### Finding the biaxial strain in the (10-10) plane that gives TiSi3O8 (P3m1) a chosen volume per atom

At which biaxial strain in the (10-10) plane does the volume per atom of TiSi3O8 (P3m1) reach 18.666 Å³, to within 0.040 Å³? Calculations with rigid-ion Morse in LAMMPS are used to find out. Only the settings 0, +1.5, +3 and +4.5 % are available for calculation.

A first calculation at 0 % yields 18.482 Å³. So far the result is too low. Given that stretching a crystal usually gives it more volume, the setting on the side indicated is +3 %, and it yields 19.063 Å³. The last two points, joined by a straight line, reach the target at about +1.0 %. The closest available setting, +1.5 %, gives 18.674 Å³. That is close enough to the target to count, and the search ends here.